This experiment searches 13 crystals that contain titanium for a formation energy of −2.6915 eV/atom, allowing 0.1000 eV/atom either way. Each candidate is calculated separately with LAK, using VASP.

For each candidate, the table lists the mean nearest-neighbour distance obtained in earlier calculations.

```json
[
  {"candidate": "BaSrTi2O6", "structure": "Fm-3m", "mean nearest-neighbour distance (Å)": 2.1637},
  {"candidate": "TiCu2AgW", "structure": "I4mm", "mean nearest-neighbour distance (Å)": 2.7276},
  {"candidate": "TiTaNb2Re4", "structure": "P2/m", "mean nearest-neighbour distance (Å)": 2.7324},
  {"candidate": "TiTaCu2Ag", "structure": "I4mm", "mean nearest-neighbour distance (Å)": 2.7421},
  {"candidate": "BaTiSnPbO6", "structure": "Pm", "mean nearest-neighbour distance (Å)": 2.1121},
  {"candidate": "HfTiSi2", "structure": "Cmmm", "mean nearest-neighbour distance (Å)": 2.6360},
  {"candidate": "TiPbSO2", "structure": "P4/mmm", "mean nearest-neighbour distance (Å)": 2.2590},
  {"candidate": "TiTaVN3", "structure": "Imm2", "mean nearest-neighbour distance (Å)": 2.1165},
  {"candidate": "Ti3NbMoN5", "structure": "I4mm", "mean nearest-neighbour distance (Å)": 2.1357},
  {"candidate": "TiSnPb2O6", "structure": "R3m", "mean nearest-neighbour distance (Å)": 2.0913},
  {"candidate": "ZrTiPb2O6", "structure": "Imm2", "mean nearest-neighbour distance (Å)": 2.0465},
  {"candidate": "Ba2TiSnO6", "structure": "Fm-3m", "mean nearest-neighbour distance (Å)": 2.1938},
  {"candidate": "TiNbRe2", "structure": "C2/m", "mean nearest-neighbour distance (Å)": 2.7225}
]
```

Among crystals that contain titanium, a larger mean nearest-neighbour distance has mostly gone together with a higher formation energy in earlier results. The search uses this as a guide.

Starting with TiCu2AgW, the calculated formation energy is 0.3254 eV/atom. Since the value is too high, the next crystal should have a smaller mean nearest-neighbour distance. The choice is ZrTiPb2O6, at 2.0465 Å, and it yields −2.7586 eV/atom. That is within the tolerance, so this is the crystal the search was meant to find.